**Adjustment of strain along the line at right angles to a shortest lattice vector under uniaxial stress to reach a target electron affinity in Bi4Te5Se (single layer)**

The aim is to determine at which strain along the line at right angles to a shortest lattice vector under uniaxial stress the electron affinity of Bi4Te5Se (single layer) reaches 4.734 eV, within 0.010 eV. This is addressed with calculations at the PBEsol level in VASP. Calculations are available only at 0, +1.2, +2.4 and +3.6 %.

Initially, a run is made at +3.6 %. It returns 4.817 eV. A value that is too high at the very edge of the range leaves only one direction open. Accordingly, +2.4 % is tried next, with a result of 4.729 eV. This lies within the tolerance, and no further runs are required.